We have 11 crystals of two elements. We look for one with a phonon-limited resistivity at 300 K of 14.93 μΩ cm, within 1.00 μΩ cm. Each candidate is calculated separately with PBEsol, using the unnamed code. Earlier calculations give the Drude plasma energy of each candidate. They are listed below.

```
candidate	structure	Drude plasma energy (eV)
InNi3	I4/mmm	4.307
In3Rh2	P-3m1	5.461
AlAg	P3m1	6.779
OsB2	P6_3/mmc	3.879
HfZn2	cubic Laves	3.936
TiC	rock salt	3.610
CoRu2	P-62m	4.610
Ta2Nb	CdI2 type	7.174
CuAg3	I4/mmm	8.927
CuPd2	I4/mmm	6.166
GaAg3	P-3m1	8.243
```

Earlier results for crystals of two elements show that those with a higher Drude plasma energy mostly have a lower phonon-limited resistivity at 300 K. We use this to choose the next candidate. First we calculate OsB2. This gives 41.98 μΩ cm. The value exceeds the target. Next is CuPd2, with a higher Drude plasma energy, namely 6.166 eV. The calculation gives 6.08 μΩ cm. A linear estimate from the last two results gives a Drude plasma energy of about 5.602 eV. Among the crystals left, In3Rh2 is nearest, at 5.461 eV. There we get 14.93 μΩ cm. This crystal meets the target of 14.93 μΩ cm. We stop after three runs.